This search covers 13 crystals of three elements. The goal is a minimum direct gap of 0.675 eV within 0.060 eV, and we calculate candidates one at a time using PBE+D3 in Quantum ESPRESSO. Earlier calculations give the mean nearest-neighbour distance of each candidate, listed below.

| candidate | structure | mean nearest-neighbour distance (Å) |
|---|---|---|
| AlB3P4 | Pmm2 | 1.92 |
| ZnCd2Te3 | P3m1 | 2.74 |
| Zn3CdTe4 | P-43m | 2.68 |
| ZnPbTe2 | P-4m2 | 2.80 |
| ZnPb3O4 | P4mm | 2.23 |
| CaCO3 | R-3c | 1.51 |
| ZnSnO2 | P4mm | 2.08 |
| BC2N | Pmm2 | 1.55 |
| Al2GaSb3 | P3m1 | 2.68 |
| Ca3BiN | Pm-3m | 2.63 |
| Cd4HgTe5 | Imm2 | 2.83 |
| B4P3N | P-43m | 1.79 |
| In2CdO4 | spinel | 2.20 |

In earlier results for crystals of three elements, the ones whose mean nearest-neighbour distance is larger mostly have a minimum direct gap that is smaller, so the mean nearest-neighbour distance is a useful guide here.

We start with CaCO3, which gives a minimum direct gap of 5.154 eV. The result is too high, so the next mean nearest-neighbour distance should be larger. Cd4HgTe5 has 2.83 Å. It gives 0.345 eV. The linear estimate from the last two results is a mean nearest-neighbour distance of about 2.74 Å. We take ZnCd2Te3, at 2.74 Å the nearest one left, and get 0.676 eV. This crystal meets the requirement, which finishes the search after three runs.